## Finding a crystal with a chosen transverse speed of sound among crystals of space group R3 that contain oxygen

Which of 13 crystals of space group R3 that contain oxygen has a transverse speed of sound of 2.14 km/s, within 0.08 km/s? To find out, the transverse speed of sound was calculated for one candidate after another with PET-OMat-S in UPET. The following table shows the mean nearest-neighbour distance of each candidate, which was obtained in earlier calculations.

\begin{tabular}{lr}
\hline
candidate & mean nearest-neighbour distance (Å) \\
\hline
AlFe2SbO6 & 1.9810 \\
ScAlBi2O6 & 2.0362 \\
NaLiNb2O6 & 1.9887 \\
NaFeSb2O6 & 2.0376 \\
Li2TaSbO6 & 1.9840 \\
Fe2SnPbO6 & 2.0522 \\
FeRuSb2O6 & 2.0513 \\
YFeBi2O6 & 2.1372 \\
HfFe2PbO6 & 2.0502 \\
HfNi2SnO6 & 2.0503 \\
BaHfTi2O6 & 2.0959 \\
AlNi2SbO6 & 1.9630 \\
VZn2BO6 & 1.6653 \\
\hline
\end{tabular}

Previous results indicate that, for crystals of space group R3 that contain oxygen, those with a larger mean nearest-neighbour distance tend to have a lower transverse speed of sound. I used this to select the candidates.

The first candidate is AlFe2SbO6, and its transverse speed of sound comes out as 3.79 km/s. As this is too high, a crystal with a larger mean nearest-neighbour distance was needed, and YFeBi2O6, at 2.1372 Å, gives 2.13 km/s. This is close enough to 2.14 km/s to meet the tolerance, so this crystal is the one that was wanted.